Crystals that contain tin: search for a crystal with the required maximum zone-centre phonon frequency without LO shift

Which of 10 crystals that contain tin has a maximum zone-centre phonon frequency without LO shift of 222 cm⁻¹, within 20 cm⁻¹? Candidates were calculated one at a time using SevenNet-0 in SevenNet. From earlier calculations, the mean nearest-neighbour distance was available for every candidate:

| candidate | structure | mean nearest-neighbour distance (Å) |
|---|---|---|
| MgPd2Sn2 | P4/nmm | 2.76 |
| Nd2NiSnO6 | P4/mmm | 2.12 |
| NiAgSn2 | P-3m1 | 2.66 |
| Sn4PbTe4S | R3m | 3.12 |
| LiSn2BiO6 | R3 | 2.12 |
| Ni3Cu3Sn2 | Pmm2 | 2.60 |
| TiTaSn2O6 | Fm-3m | 2.17 |
| Y2PtSnO6 | R-3 | 2.15 |
| GeSn3TeS7 | R3m | 2.54 |
| NaLaSn2O6 | I-42m | 2.17 |

For crystals that contain tin, earlier results indicated that the maximum zone-centre phonon frequency without LO shift was mostly lower where the mean nearest-neighbour distance was larger. The search made use of this.

TiTaSn2O6 was calculated first. Its maximum zone-centre phonon frequency without LO shift came out at 814 cm⁻¹. Too high. The next candidate, MgPd2Sn2, had a larger mean nearest-neighbour distance (2.76 Å) and gave 215 cm⁻¹. The requirement was met, and no further crystals were examined.